Calculations with PET-OMat-S in UPET 0.3.1 were used to find the biaxial strain in the (001) plane at which the volume per atom of Ti2GePbO6 (I4mm) is 14.020 Å³, within 0.010 Å³. Only -3, -2, -1 and 0 % can be run, and nothing in between.

First run, at 0 %: 14.046 Å³.
Current result: too high. Stretching a crystal usually gives it more volume, so the correction points one way, and -1 % is the next run. It gives 14.018 Å³.
This meets the target within the tolerance. Total: two runs.